**Searching sulfur-doped crystals for a target substitution energy**

Which of 12 sulfur-doped crystals has a substitution energy of 1.727 eV, within 0.100 eV? We calculate the substitution energy one candidate at a time with PBEsol in VASP 6.6.1.

From earlier calculations we already know the change in volume per atom of each candidate:

```
candidate   crystal structure                                                               defect  change in volume (%)
In2TeSe                  R-3m                                            S-doped, cell of 28 atoms                 -0.79
WN                    WC type                                            S-doped, cell of 36 atoms                  2.44
Rb2AgMoCl6              Fm-3m                                            S-doped, cell of 30 atoms                 -0.56
Nb2WCN2                  P3m1                                            S-doped, cell of 24 atoms                  3.49
GaInP2                  P-4m2                                            S-doped, cell of 32 atoms                  0.93
Sc3AlN4                  Pmmm  S-doped, +0.75% biaxial strain in the (100) plane, cell of 32 atoms                  1.84
Al4SbAs2P                Pmm2                                            S-doped, cell of 32 atoms                 -0.38
Si3Ge3N8                 R-3m                                            S-doped, cell of 28 atoms                  4.95
MoN                  P6_3/mmc                                            S-doped, cell of 32 atoms                  2.79
Ba2PCl                   R-3m                                            S-doped, cell of 28 atoms                 -0.69
RbKIBr                 P4/mmm                                            S-doped, cell of 32 atoms                 -1.65
Zr2As3Se                 P4mm                                            S-doped, cell of 24 atoms                 -0.81
```

In earlier results for sulfur-doped crystals, change in volume per atom and substitution energy mostly rise together: a larger change in volume per atom tends to mean a higher substitution energy. The first candidate is S-doped Nb2WCN2, with a substitution energy of 2.039 eV. Since the result is above the target, we pick a crystal with a smaller change in volume per atom, namely S-doped WN (2.44 %). It gives 2.025 eV. We need to come down, so we try a smaller change in volume per atom: S-doped GaInP2 at 0.93 %, which gives 0.287 eV. The last two results, joined by a straight line, call for a change in volume per atom of about 2.18 %. We take S-doped Sc3AlN4, the nearest remaining match at 1.84 %, and get 1.720 eV. That meets the target of 1.727 eV, and this crystal is the one we were after.